# Matching a prescribed density of states near the Fermi level within a set of crystals of four elements

Using VASP 6.6.1 with revTPSS, I determine which of 14 crystals of four elements has a density of states near the Fermi level of 0.383 states/eV per atom, to within 0.010 states/eV per atom, by calculating one candidate after another. I took the crystal structures from a previous relaxation with rev-vdW-DF2. I use the known mean atomic mass of each candidate, given in this table:

\begin{tabular}{lr}
\hline
candidate & mean atomic mass (u) \\
\hline
AlBPN (P3m1) & 20.69 \\
ReWSe2S2 (P-6m2) & 98.69 \\
InBSbN (P3m1) & 65.35 \\
InBAsN (P3m1) & 53.64 \\
TiW2Se3S3 (P3m1) & 83.18 \\
TiAlSb2O6 (Pmm2) & 41.44 \\
Si4Ge4PbC (R3m) & 62.21 \\
ZnWPb2O5 (P3m1) & 82.62 \\
Cd4SnTe4S (R3m) & 111.08 \\
TiMoSnTe6 (Cm) & 114.24 \\
Ni2SI2O (Pmm2) & 69.87 \\
HfCu2SnO4 (Cm) & 61.04 \\
InB3P2N2 (P3m1) & 29.65 \\
ReMoSe2S2 (P-6m2) & 84.04 \\
\hline
\end{tabular}

Among crystals of four elements, a higher mean atomic mass has mostly gone with a higher density of states near the Fermi level in earlier results. I let this guide my choice.

I begin with Si4Ge4PbC and obtain a density of states near the Fermi level of 0.234 states/eV per atom. The value is below the target. I move to ReWSe2S2, whose mean atomic mass is higher (98.69 u), and obtain 0.386 states/eV per atom. With this crystal the target is met, and I end the search after two runs.